At what strain along [001] under uniaxial stress is the density of TaAl2Ni (I-4m2) equal to 8.28 g/cm³, within 0.01 g/cm³? We settle this with PBE calculations in SIESTA. In this set of calculations, runs are possible at -4.5, -3, -1.5 and 0 % and nowhere in between.

The first run, at 0 %, gives 8.23 g/cm³.

So far the result is too low. We know that stretching a crystal usually lowers its density. That points us to -1.5 %, and this run gives 8.28 g/cm³.

That is within the tolerance, so the search ends here after two runs.